Finding the biaxial strain in the (0001) plane that gives ScInCu2O4 (P-3m1) a chosen in-plane stress

At which biaxial strain in the (0001) plane does the in-plane stress of ScInCu2O4 (P-3m1) reach -3.473 GPa, to within 0.700 GPa? Calculations with r2SCAN in VASP are used to find out. The choice of settings is limited to -3, -1.5, +1.5 and +3 %, and no further values can be calculated.

Starting at -3 %, we obtain -7.301 GPa.

As things stand the result is too low. We know that more stretching needs more tensile stress, and this points towards -1.5 %. That setting gives -3.482 GPa.

Since this is close enough to -3.473 GPa, the search ends at this point.